To locate the biaxial strain in the (110) plane giving a band gap of 0.561 eV (within 0.009 eV) for CdSe (zinc blende), a series of AM05 calculations was run in VASP 6.6.1. The grid of settings comprised 0, +0.8, +1.6 and +2.4 % only.

Starting at +0.8 %, we obtained 0.496 eV. The result fell short of the target. With only one point available, the direction of change was unknown, and a further run at 0 % gave 0.555 eV. The run at 0 % gave 0.555 eV, which met the target of 0.561 eV.